# Which of the films with (010) faces that contain sulfur meets the minimum direct gap requirement

Among 12 films with (010) faces that contain sulfur, we look for one whose minimum direct gap equals 1.979 eV within 0.040 eV. Quantum ESPRESSO 7.5 calculates the minimum direct gap at the PBE level for one candidate at a time. For each candidate, the mean nearest-neighbour distance is known from earlier calculations and appears in the following table.

```
candidate,crystal structure,film,mean nearest-neighbour distance (Å)
BaCSNCl(010),P2_1/m,9.3 Å,1.970
Cd3TeSeS(010),Imm2,8.9 Å,2.616
Zn2Cd3Se3S2(010),Cm,8.3 Å,2.428
TaTlS3(010),Pnma,5.3 Å,2.392
Zn3TeSeS(010),Cm,8.2 Å,2.389
Sn2Pb3S5(010),C2/m,8.4 Å,2.694
ZnHg2Se2S(010),Cm,8.5 Å,2.436
SnPb2S3(010),P2_1/m,6.3 Å,2.625
Zn5Te2SeS2(010),Imm2,4.1 Å,2.400
Ge2TeS(010),Cm,10.1 Å,2.528
Zn3Te2S(010),Cm,6.3 Å,2.444
Cd5HgS6(010),Cm,18.9 Å,2.540
```

For films with (010) faces that contain sulfur, earlier results link a larger mean nearest-neighbour distance to a smaller minimum direct gap in most cases, and the search follows this trend.

1. First, Sn2Pb3S5(010) yields 1.211 eV.
2. The result falls short of the target. We move to a smaller mean nearest-neighbour distance and take Ge2TeS(010) (2.528 Å), which yields 0.991 eV.
3. Ge2TeS(010) breaks the rule of thumb and moves the value away from the target. Other factors besides mean nearest-neighbour distance clearly matter, so the search proceeds. To raise the value, we pick a crystal with a smaller mean nearest-neighbour distance, Zn3TeSeS(010) at 2.389 Å. It gives 1.973 eV.

This crystal fits the target of 1.979 eV, and the search stops here.